MgMnZnN3 (Cc): finding the biaxial strain in the (100) plane that gives the wanted density

The task: find the biaxial strain in the (100) plane at which MgMnZnN3 (Cc) has a density of 4.51 g/cm³, within 0.01 g/cm³. We use PET-OMat-S in UPET for each run. The calculations can be done at -2.4, -1.2, 0, +1.2 and +2.4 %. No other settings are available.

The first try is at 0 %, and it gives 4.39 g/cm³.
With the value too low, we look to what we know: stretching a crystal usually lowers its density. This points to -1.2 %, which gives 4.45 g/cm³.
The linear estimate from the last two runs is about -2.4 %. The nearest setting is -2.4 %. There we get 4.51 g/cm³.
This is close enough to the target of 4.51 g/cm³, and we stop after three runs.